**Exercise: the band gap of Sr2SnO4 (I4/mmm) as a function of the biaxial strain in the (001) plane**

The task in this exercise is to find the biaxial strain in the (001) plane that brings the band gap of Sr2SnO4 (I4/mmm) to 2.928 eV, to within 0.020 eV, using PBEsol as implemented in VASP. Calculations are available only at the following settings: -2, -1, 0, +1 and +2 %.

To start, we try +1 %, which gives 2.690 eV.

Because the result is too low and one run gives no direction, we add a run at -1 %, which yields 2.918 eV.

Since this result is within the tolerance of the target, no further run is needed.